# Screening crystals that contain potassium for a given band gap

Using VASP with PBE, we calculate the band gap of 13 crystals that contain potassium one at a time, until one reaches 1.327 eV within 0.100 eV. The table below summarizes the formation energy of each candidate, taken from earlier calculations.

```json
[
  {"candidate": "KLaTi2O6", "structure": "Amm2", "formation energy (eV/atom)": -3.070},
  {"candidate": "KCuTeN2", "structure": "P-4m2", "formation energy (eV/atom)": 0.691},
  {"candidate": "KTaO3", "structure": "cubic perovskite", "formation energy (eV/atom)": -2.674},
  {"candidate": "K2ZrZnSe4", "structure": "F-43m", "formation energy (eV/atom)": -0.837},
  {"candidate": "K3PBr6", "structure": "Fm-3m", "formation energy (eV/atom)": -1.173},
  {"candidate": "K2ZrB2O6", "structure": "R-3m", "formation energy (eV/atom)": -2.645},
  {"candidate": "K2MgZnF6", "structure": "Fm-3m", "formation energy (eV/atom)": -2.920},
  {"candidate": "K3Ta2NbO9", "structure": "P-3m1", "formation energy (eV/atom)": -2.632},
  {"candidate": "KSbO2", "structure": "R-3m", "formation energy (eV/atom)": -1.211},
  {"candidate": "KLaAl2Ge2", "structure": "Pmm2", "formation energy (eV/atom)": -0.326},
  {"candidate": "Cs5KZnSe4", "structure": "Cc", "formation energy (eV/atom)": -1.051},
  {"candidate": "K2Sn2O3", "structure": "R-3m", "formation energy (eV/atom)": -1.450},
  {"candidate": "K8Ag2Au2Bi3Sb", "structure": "Cm", "formation energy (eV/atom)": -0.411}
]
```

For crystals that contain potassium, earlier results suggest a simple trend: the formation energy and the band gap tend to move in opposite directions, so a higher formation energy mostly means a smaller band gap. We let this trend guide the search.

1. For K2ZrB2O6, the first crystal we calculate, the band gap is 3.525 eV.
2. That lies above the target, so we look for a higher formation energy. The choice is K2ZrZnSe4, whose formation energy is -0.837 eV/atom, and the result is 1.281 eV.

The result lies within the tolerance, which makes this the crystal sought. No further candidates need to be checked.